A search among films that contain magnesium for a chosen ionisation energy

This search aimed to find, among 14 films that contain magnesium, one whose ionisation energy came within 0.20 eV of 9.67 eV. Each candidate was calculated in turn with HSE06@PBE using GPAW. Relaxation of the crystal structures had been carried out beforehand with r2SCAN.

Earlier calculations had provided the band gap for every candidate. These values are given in the following table.

```
candidate,crystal structure,film,band gap (eV)
BaMgC2O6(11-20),R-3m,10.1 Å,5.9
SrMgSe2(110),P4/mmm,11.8 Å,2.0
MgBeHgS3(11-20),P3m1,5.8 Å,3.1
MgPbSe2(11-20),R-3m,8.1 Å,2.4
MgS2(11-20),R-3m,7.9 Å,2.2
MgCdSeS(11-20),P3m1,4.2 Å,3.7
MgF2(001),Pa-3,9.9 Å,7.9
Mg3HgSe2S2(11-20),P3m1,6.2 Å,3.0
MgCdSe2(11-20),R3m,10.8 Å,2.7
MgCdHgTe3(010),Imm2,9.2 Å,2.0
MgGeN2(11-20),R3m,4.8 Å,1.8
NaMgF3(001),Pnma,5.3 Å,7.8
Mg3Se2S(10-10),P-3m1,9.8 Å,1.6
Mg2Zn4Te3S3(010),Cm,6.2 Å,3.2
```

In selecting candidates, I relied on the trend found earlier for films that contain magnesium: those with a larger band gap mostly showed a higher ionisation energy.

For the first candidate, MgBeHgS3(11-20), the calculation gave an ionisation energy of 6.51 eV.

To bring the value up, the search moved to a larger band gap: NaMgF3(001), with 7.8 eV, gave 9.59 eV.

The search therefore ended with this crystal, which came within the tolerance of the target.